I wanted to find which of 9 crystals of space group I4mm has a degree of spin polarisation near the Fermi level of 44.29 %, within 3.00 %, calculating the degree of spin polarisation near the Fermi level for one candidate at a time with PBEsol in FLEUR MaX-R8.1. Known mean atomic mass of the candidates:

```
candidate,mean atomic mass (u)
TiAlRu,59
CoNiPd,75
KFe2BiAs,87
AlCoPtRu2,97
FeCoNi,58
PrAl3Cu,57
InFeMo,89
CoNiCu,60
LuMn2AlAs,77
```

To choose among the candidates, I rely on earlier results for crystals of space group I4mm, which show that those with a higher mean atomic mass mostly have a lower degree of spin polarisation near the Fermi level.

1. My first calculation was for TiAlRu. It gave 2.89 %.
2. Since the value falls short of the target, I took PrAl3Cu, whose mean atomic mass is lower at 57 u. The result was 83.05 %.
3. To bring the value down, I picked FeCoNi, with a higher mean atomic mass (58 u), and got 75.95 %.

None of the candidates met the target of 44.29 %. From the search rule and the results of three runs, I expect the wanted crystal to have a mean atomic mass between 58 u and 59 u. No untried candidate lies in that interval. My closest result is 75.95 %, for FeCoNi.